The share of Se replaced by Te at which the lattice parameter b of HfSeS (C2/m) comes to 3.7075 Å, within 0.0060 Å, is sought. Calculations were performed with r2SCAN+D3(BJ) in VASP 6.6.1. No settings other than 0, 25, 50, 75 and 100 % were considered in the calculations.

A first run is made at 0 %. It gives 3.6824 Å.

The extreme setting used first gave too low a value. Consequently, only the settings on one side were left to be tried, and the run with 50 % followed, yielding 3.7383 Å.

By a linear estimate from the last two runs, the target lies at about 22 %. The run is made at the nearest available setting, 25 %, and gives 3.7098 Å.

The deviation from the target is within the tolerance. The search was therefore closed.

In the table below, the runs described above are given in chronological order.

```
share replaced (%)   b (Å)
0                   3.6824
50                  3.7383
25                  3.7098
```